Calculations with GPAW 26.7.0, using PBEsol, are employed to determine the share of P replaced by As at which the volume per atom of ZnSiP2 (I-42d) equals 19.36 Å³ to within 0.10 Å³. Calculations are, however, available only at 0, 25, 50, 75 and 100 %, so the answer must be drawn from these settings alone.

Starting at 75 %, one obtains 20.67 Å³. This is too high, and a single run does not show in which direction to proceed, so a second run is made at 100 %. It gives 21.37 Å³. On a linear estimate, the target should be met at approximately 28 %. The closest setting on offer is 25 %, and there the result is 19.37 Å³. The result lies within the tolerance, so no further runs are needed.